## Matching a target effective hole mass within crystals that contain aluminium

Among 10 crystals that contain aluminium, we look for one with an effective hole mass of 0.23 mₑ within 0.01 mₑ, calculating candidates one at a time with revTPSS in VASP 6.6.1. Prior to these calculations, the structures were relaxed with PBEsol.

Previously calculated minimum direct gaps of the candidates are given in the table below.

\begin{tabular}{lr}
\hline
candidate & minimum direct gap (eV) \\
\hline
Al3In2AsP4 (R3m) & 1.8 \\
Al3Ga2AsP4 (R3m) & 1.8 \\
AlGa2P2N (I-4m2) & 0.7 \\
Al5SbAs4 (R3m) & 1.0 \\
AlGa2AsP2 (I-4m2) & 1.5 \\
Al2Ga2B3As7 (I-4m2) & 0.6 \\
Ga3AlN4 (Amm2) & 2.1 \\
AlB2PN2 (P3m1) & 1.2 \\
Al2AsP (R3m) & 2.2 \\
SrZrAl2O6 (P4/mmm) & 2.4 \\
\hline
\end{tabular}

Previous results for crystals that contain aluminium link a larger minimum direct gap mostly to a larger effective hole mass, and the choice is based on this.

The first candidate, Al3In2AsP4, gives 0.27 mₑ. This is too high, so a crystal with a smaller minimum direct gap follows: AlGa2AsP2 (1.5 eV), which gives 0.23 mₑ. This crystal matches the target of 0.23 mₑ within tolerance and is the one sought, found after two runs.